Calculations with PBEsol in PySCF were run on one candidate at a time to find which of 11 crystals with the cubic perovskite structure had a minimum direct gap of 5.45 eV, within 0.20 eV. The crystal structures had been relaxed with r2SCAN before these calculations. Values of mean atomic mass, available in advance for all candidates, are listed here.

```json
[
  {"candidate": "SrSnO3", "mean atomic mass (u)": 50.9},
  {"candidate": "PbTiO3", "mean atomic mass (u)": 60.6},
  {"candidate": "KCdF3", "mean atomic mass (u)": 41.7},
  {"candidate": "CsGeCl3", "mean atomic mass (u)": 62.4},
  {"candidate": "LiTaO3", "mean atomic mass (u)": 47.2},
  {"candidate": "KZnF3", "mean atomic mass (u)": 32.3},
  {"candidate": "TaAgO3", "mean atomic mass (u)": 67.4},
  {"candidate": "BaZrO3", "mean atomic mass (u)": 55.3},
  {"candidate": "RbTaO3", "mean atomic mass (u)": 62.9},
  {"candidate": "CsGeI3", "mean atomic mass (u)": 117.2},
  {"candidate": "CsGeBr3", "mean atomic mass (u)": 89.1}
]
```

Earlier results for crystals with the cubic perovskite structure showed that those with a higher mean atomic mass mostly had a smaller minimum direct gap. This guided the choice of candidates.

1. The first calculation, for CsGeBr3, gave 0.44 eV.
2. The result was below the target, so the next candidate had a lower mean atomic mass. This was KZnF3 (32.3 u), which gave 5.43 eV.

Its result lay close enough to the target of 5.45 eV, so this was the crystal that was looked for.